The target is a volume per atom of 27.765 Å³, with a tolerance of 0.400 Å³, and the candidates are 10 crystals of space group I-42m. Their volume per atom is calculated individually with PET-OMAD-S in UPET. The mean atomic mass of each candidate is already known and is listed in the following table.

| candidate | mean atomic mass (u) |
|---|---|
| ZnTl2GeSe4 | 107.83 |
| In4As3P | 89.38 |
| Cu2HgSiTe4 | 108.27 |
| NaAg2BiTe4 | 119.76 |
| Al4As3P | 45.46 |
| Ga4As3P | 66.83 |
| Hf4Si3GeS4 | 83.26 |
| CdAg2SnSe4 | 95.34 |
| Au3PS4 | 93.77 |
| Cu3PS4 | 43.73 |

In earlier results for crystals of space group I-42m, the mean atomic mass and the volume per atom mostly rise together, a higher mean atomic mass corresponding to a larger volume per atom. This trend directs the search.

CdAg2SnSe4 is calculated first and gives 27.179 Å³.

The value lies below the target. Choosing a higher mean atomic mass, the next candidate is ZnTl2GeSe4 at 107.83 u, giving 25.192 Å³.

Against the expected tendency, ZnTl2GeSe4 lies further from the target than the previous candidate. The mean atomic mass is thus not the only factor, and the search goes on. Since the value is too low, the search moves to a higher mean atomic mass and takes NaAg2BiTe4 (119.76 u), which yields 35.403 Å³.

The last two results, connected by a straight line, point to a mean atomic mass of about 110.84 u. The next candidate is therefore Cu2HgSiTe4, whose mean atomic mass of 108.27 u is closest. Its result is 27.510 Å³.

With this result the search among the crystals is complete, after four runs.